The aim is to find, among 11 crystals that contain gallium, a crystal whose minimum direct gap is 0.95 eV within 0.10 eV. We calculate one candidate after another, using LDA in VASP. We took the crystal structures as relaxed beforehand with PBEsol.

The table below lists the known mean atomic mass of each candidate.

<table>
<tr><th>candidate</th><th>structure</th><th>mean atomic mass (u)</th></tr>
<tr><td>LuGaO3</td><td>R3</td><td>58.54</td></tr>
<tr><td>Al2Ga3Sb5</td><td>R3m</td><td>87.19</td></tr>
<tr><td>Sc4GaN5</td><td>R-3m</td><td>31.96</td></tr>
<tr><td>ScGaHgO4</td><td>R3m</td><td>54.18</td></tr>
<tr><td>Y2GaInO6</td><td>P-6m2</td><td>45.83</td></tr>
<tr><td>Ga2HgSe2</td><td>C2/m</td><td>99.60</td></tr>
<tr><td>Sc2GaN3</td><td>P-6m2</td><td>33.61</td></tr>
<tr><td>RbGaO2</td><td>Fd-3m</td><td>46.80</td></tr>
<tr><td>AlGaIn2O6</td><td>R3</td><td>42.23</td></tr>
<tr><td>GaAs</td><td>wurtzite</td><td>72.32</td></tr>
<tr><td>Al5GaN6</td><td>P31m</td><td>24.06</td></tr>
</table>

Previous results for crystals that contain gallium point to a simple trend, in which those with a higher mean atomic mass mostly have a smaller minimum direct gap. The choice of candidates follows this trend.

The first candidate is LuGaO3, and its minimum direct gap comes out as 3.35 eV. Too high, so we move to a higher mean atomic mass and try Ga2HgSe2 (99.60 u). Its result is 0.91 eV. The value agrees with the target within the tolerance, and the search is complete after two runs.